### Matching a wanted maximum atomic spin moment within a set of crystals that contain palladium

The target is a maximum atomic spin moment of 3.02 μB, within 0.05 μB. There are 9 crystals that contain palladium to choose from. Each is calculated in turn with PBEsol in FLEUR MaX-R8.1. For each candidate, earlier calculations provide the density of states near the Fermi level. These values are given in the table.

<table>
<tr><th>candidate</th><th>structure</th><th>DOS within 0.2 eV of the Fermi level (states/eV per atom)</th></tr>
<tr><td>Fe3Co2Pd</td><td>P-3m1</td><td>1.07</td></tr>
<tr><td>Ni3Pd</td><td>Cu3Au type</td><td>1.60</td></tr>
<tr><td>Fe2PdPt</td><td>Cmmm</td><td>0.64</td></tr>
<tr><td>FeNiPdPt</td><td>R3m</td><td>1.00</td></tr>
<tr><td>FePd</td><td>P4/mmm</td><td>0.62</td></tr>
<tr><td>Co2PdPt</td><td>Pmmm</td><td>1.16</td></tr>
<tr><td>Fe2Co3Pd</td><td>P3m1</td><td>1.05</td></tr>
<tr><td>Co2NiPd</td><td>P4/mmm</td><td>1.29</td></tr>
<tr><td>FeCoPdPt</td><td>Pmmm</td><td>0.76</td></tr>
</table>

For crystals that contain palladium, earlier results link the density of states near the Fermi level and the maximum atomic spin moment. A higher density of states near the Fermi level mostly means a smaller maximum atomic spin moment. The choice of candidates follows this rule.

We start with Fe3Co2Pd, which gives 2.79 μB. This is under the target. Next is FeNiPdPt, with a lower density of states near the Fermi level of 1.00 states/eV per atom. The result is 2.85 μB. A linear estimate from the last two results gives a density of states near the Fermi level of about 0.80 states/eV per atom. The closest remaining candidate is FeCoPdPt, at 0.76 states/eV per atom. It gives 3.02 μB. The result is close enough to the target of 3.02 μB. This crystal is the answer, found after three runs.